### Adjusting biaxial strain in the (001) plane to reach a target longitudinal speed of sound in Si (diamond)

This search finds the biaxial strain in the (001) plane that brings the longitudinal speed of sound of Si (diamond) to 8.460 km/s, with a tolerance of 0.020 km/s. All runs were done with PBEsol in Quantum ESPRESSO. Keep in mind that the calculations are available at -1.2, 0, +1.2 and +2.4 % and at no other settings.

Starting at -1.2 %, we obtain 8.786 km/s. Starting from an extreme setting, the first result was too high. Settings on that side are exhausted by definition, so we move inward to +1.2 %. The result there is 8.598 km/s. Drawing a straight line through the last two results, the target falls at about +3.0 %. The nearest setting we can use is +2.4 %. It gives 8.450 km/s. That result is close enough to the target, and the search ends.

For reference, every run is collected in the following table in the order it was carried out.

```
strain (%)  longitudinal speed of sound (km/s)
-1.2                                     8.786
1.2                                      8.598
2.4                                      8.450
```